Finding the share of Sc replaced by Al at which Sc3InN4 (Pmmm) has the formation energy we want

Take Sc3InN4 (Pmmm). We change its share of Sc replaced by Al until the formation energy is −0.93 eV/atom, within 0.02 eV/atom. The calculations are r2SCAN, done in the unnamed plane-wave code. Nothing between the listed points is computed. The available settings are 0, 33.3, 66.7 and 100 %.

At 66.7 %, the first run gives −1.00 eV/atom.
Too low. With only one point, the direction is unclear. A second run at 33.3 % gives −1.32 eV/atom.
The value moved away from the target. We switch direction and run at 100 %. That gives −0.89 eV/atom.
Look at 66.7 % and 100 %, which sit next to each other. The target −0.93 eV/atom falls between their results. But neither one is close enough. Of the two, 100 % comes closest, at −0.89 eV/atom. Drawing a line between them, we would hit the target near 88 %.